The task was to find a crystal with an electronic permittivity of 3.09, within 0.10, among 14 crystals that contain sodium. Calculations used PBEsol in Quantum ESPRESSO 7.5, one crystal after another. The table shows the band gap of the candidates, as found in earlier calculations.

| candidate | structure | band gap (eV) |
|---|---|---|
| Na3SbS4 | I-43m | 1.83 |
| Cs2NaScBr6 | Fm-3m | 3.16 |
| NaHF2 | R-3m | 6.85 |
| NaNF6 | Fm-3m | 1.86 |
| NaCNO | R3m | 4.40 |
| Cs2NaYBr6 | Fm-3m | 4.18 |
| Na5Li3Te4 | P-43m | 2.29 |
| NaMgF3 | cubic perovskite | 6.01 |
| Na2SiO3 | Cmc2_1 | 3.96 |
| Na4IF3 | Pm-3m | 4.48 |
| NaO | P6_3/mmc | 1.79 |
| CsNa3I4 | Pm-3m | 2.91 |
| NaLi2Sb | Heusler | 0.68 |
| NaReO4 | I4_1/a | 3.66 |

For crystals that contain sodium, earlier data linked band gap and electronic permittivity. A larger band gap mostly came with a lower electronic permittivity. That guided which candidate we tried. The first candidate was Na5Li3Te4. Its electronic permittivity came out as 4.59. This was too high. We picked NaReO4, with a larger band gap of 3.66 eV. The result was 3.09. This was the crystal we were looking for. The search stopped.